### Finding the pressure at which Sc2TiInO6 (R3) reaches a set lattice parameter c

At which pressure does the lattice parameter c of Sc2TiInO6 (R3) reach 13.98 Å, within 0.01 Å? We answer this with PBEsol calculations in VASP 6.6.1. Only the settings 0, 2, 4 and 6 GPa are available, so the search is limited to these values.

The first run, at 2 GPa, gives 14.14 Å.

So far the result is too high. We know that pressure usually shortens the lattice parameters, so the next run uses 6 GPa. It gives 13.98 Å. The value lies within the tolerance of the target, so no further runs are needed.